# Picking a crystal by maximum zone-centre phonon frequency without LO shift from among crystals that contain cadmium

Let's find a crystal among 13 crystals that contain cadmium whose maximum zone-centre phonon frequency without LO shift is 267 cm⁻¹, within 10 cm⁻¹. We run SIESTA 5.4.2 with PBE on one candidate at a time.

Each candidate's volume per atom is already known from earlier calculations, and the table collects them:

| candidate | structure | volume per atom (Å³) |
|---|---|---|
| AlCd7 | P4/mmm | 21.51 |
| CdCuS2 | R3m | 21.87 |
| Ca3CdPt3Pb | R-3m | 23.66 |
| Mg3Zn2CdSe6 | P3m1 | 26.77 |
| CdHg4Te5 | I-4m2 | 35.62 |
| Li2CdSn | Heusler | 18.81 |
| Mg2CdN2 | P-3m1 | 13.23 |
| CdO | zinc blende | 17.00 |
| TiCdCu2S4 | I-42m | 20.60 |
| Cd2TeSe | P3m1 | 33.13 |
| InCd2O | Cmcm | 19.50 |
| Cd2HgSe3 | I-4m2 | 29.59 |
| InCdS2Br | C2/m | 25.11 |

Earlier results give a useful rule for crystals that contain cadmium: where the volume per atom is larger, the maximum zone-centre phonon frequency without LO shift is mostly lower. We let this guide the choice. The first candidate is InCd2O, which gives 358 cm⁻¹. Too high. InCdS2Br, whose volume per atom is 25.11 Å³, is larger in volume per atom and gives 271 cm⁻¹. That settles it: this is the crystal we were looking for, found after two runs.